Which of 14 crystals that contain vanadium reaches a bulk modulus of 197.33 GPa, within 7.00 GPa, is settled by calculation. With PET-OMAD-S in UPET 0.3.1, the candidates are treated one at a time.

We begin from the formation energy of the candidates, available from earlier calculations and listed below.

| candidate | structure | formation energy (eV/atom) |
|---|---|---|
| TaV5CN5 | P3m1 | -1.08 |
| TaVCN | P31m | -0.80 |
| Ti3VSi2Ge2 | Pmmm | -0.48 |
| Nb2VCN2 | P3m1 | -0.97 |
| Ta4VC5 | I4/mmm | -0.63 |
| NbVC2 | Imma | -0.51 |
| ZrTi2VSi4 | Pmmm | -0.52 |
| VW3Si8 | P2/m | -0.47 |
| TaVN2 | P-6m2 | -1.33 |
| Ta4NbVN6 | P-6 | -1.27 |
| TaVN2 | Imm2 | -1.35 |
| TiVMoN3 | P3m1 | -1.15 |
| TaVN2 | P321 | -1.23 |
| VMo4Si10 | I4/mmm | -0.59 |

Earlier results for crystals that contain vanadium show that those with a higher formation energy mostly have a lower bulk modulus. This guides the choice of the next candidate.

We begin with TaV5CN5 and obtain 288.76 GPa.

Since the value is too high, the next candidate is VMo4Si10, with a higher formation energy of -0.59 eV/atom. Its result is 196.15 GPa.

The result meets the target of 197.33 GPa within the tolerance, and this crystal is the one sought.